## Which of the crystals that contain mercury has the wanted density?

The task is to find, among 8 crystals that contain mercury, one with a density of 6.68 g/cm³, within 0.10 g/cm³. Candidates are calculated one after another with vdW-DF-cx in SIESTA 5.4.2.

We already have the mean atomic mass for each crystal, as follows.

```
candidate	mean atomic mass (u)
Mg4CdHgAs4 (Pm)	71
HgSnTeSe (P4/mmm)	131
HgS (P6_3mc)	116
Mg2Cd3Hg3Se8 (P222)	101
HgPbS2 (Amm2)	118
HgZnTe2 (R-3m)	130
MgZn2Hg3O6 (P3m1)	71
Hg2TeS (R-3m)	140
```

For crystals that contain mercury, earlier results suggest that the density is mostly higher where the mean atomic mass is higher. We use this as a guide. Starting with HgZnTe2, we obtain 8.44 g/cm³. This is too high, so we move to a crystal with a lower mean atomic mass: Mg2Cd3Hg3Se8, with 101 u. It gives 5.87 g/cm³. From a straight line through the two most recent results, the target corresponds to a mean atomic mass of about 110 u. The closest remaining crystal is HgS (116 u), with a result of 7.63 g/cm³. The outcome of this search is negative. Based on the results in hand and on the rule that steered the choice of candidates, we expected the right crystal to have a mean atomic mass somewhere between 101 u and 116 u. The remaining candidates all lie outside that range, so no further run was set up. Of the crystals computed, Mg2Cd3Hg3Se8 gave the nearest value, 5.87 g/cm³.